# Adjusting pressure to reach a set lattice parameter a for TiVGe2 (Pmmm)

PET-OMat-S calculations in UPET are used to find at which pressure the lattice parameter a of TiVGe2 (Pmmm) equals 3.4854 Å, within 0.0020 Å. Calculations can be carried out only at the following settings: 0, 1.5, 3, 4.5 and 6 GPa.

The first run, at 0 GPa, gives 3.5189 Å. Physically, pressure usually shortens the lattice parameters. The value so far being too high, the next run uses 1.5 GPa and produces 3.5101 Å.

A straight line through the last two runs reaches the target at about 5.7 GPa. The nearest available setting is 6 GPa, which gives 3.4706 Å. From a linear estimate through the last two runs, the target lies near 4.3 GPa. The run at 4.5 GPa, the closest available, gives 3.4847 Å. This is within the tolerance of the target, and the search ends.